**Finding a target minimum direct gap among crystals of four elements**

The goal is a minimum direct gap of 3.7 eV, within 0.2 eV. The candidates are 14 crystals of four elements. We calculate them one after the other with HSE06@PBE, using GPAW. We did not relax the structures with the same method. The relaxation was done before, with PBEsol. Each candidate has a known mean atomic mass. You find it in the following table.

```
candidate   structure  mean atomic mass (u)
CsLu2AsC         P4mm                 114.0
In4SiSnO10       Amm2                  47.9
Zr2SiGeO8        Pmm2                  34.3
KLi3H8N4          I-4                   7.8
HfSi2SnO8       I-4m2                  40.1
Ba3SrTa2O9      P-3m1                  67.0
ZnCd5SeS5        P3m1                  72.2
GePbSeS3           P1                  75.8
LaLuSi2O7          C2                  43.8
MgIn4CdO8       F-43m                  51.7
Si2GeSnO8        Cmmm                  31.3
ZrSnPb2O6          Cm                  72.0
MgPb2SeS2       P-3m1                  97.0
AlGa4InN6        P3m1                  42.1
```

We use a trend from earlier results. In crystals of four elements, a higher mean atomic mass usually comes with a smaller minimum direct gap.

Candidate 1 is Ba3SrTa2O9. We get a minimum direct gap of 5.3 eV.

The value is above the target. So the next crystal should have a higher mean atomic mass. MgPb2SeS2 has 97.0 u, and it gives 1.2 eV.

From the last two points, a straight line suggests a mean atomic mass near 78.7 u. We take GePbSeS3, which has 75.8 u. The result is 1.5 eV.

The value is below the target. So the next crystal should have a lower mean atomic mass. ZrSnPb2O6 has 72.0 u, and it gives 3.7 eV.

This is the crystal we were looking for.